### Band gap of CuI (zinc blende) as a function of share of I replaced by Cl

For CuI (zinc blende), the band gap is to be brought to 0.408 eV, within 0.030 eV, by choice of share of I replaced by Cl. Each run is a calculation with PBE in GPAW with local orbitals. The structures used here are those relaxed with PBEsol. The calculations are restricted to the settings 0, 25, 50, 75 and 100 %.

A first calculation at 50 % returns 0.633 eV.

This is too high. One run does not show which way to go, so a second run is made at 0 %. It gives 1.015 eV.

From the last two runs, a straight line puts the target near 79 %. Taking the closest setting, 75 %, gives 0.502 eV.

Fitting a straight line to the last two runs gives roughly 89 %. The closest setting is 100 %, where the value is 0.401 eV.

The tolerance is met, so no further run is needed.